Biaxial strain in the (001) plane required for a target band gap in SrTiO3 (cubic perovskite)

To find the biaxial strain in the (001) plane giving SrTiO3 (cubic perovskite) a band gap of 1.606 eV (tolerance 0.010 eV), a series of LDA calculations was run in SIESTA. Calculations are available only at the following settings: 0, +1.5, +3 and +4.5 %.

Run 1 at 0 % gives 1.802 eV. The first run used a setting at one end of the range, and its result was too high. Only settings on one side of it remain, so +3 % is run next. It gives 1.661 eV.

A straight line through the last two runs reaches the target at about +4.2 %. The nearest available setting is +4.5 %, which gives 1.607 eV. The result is within the tolerance, so no further runs are needed. Total: three runs.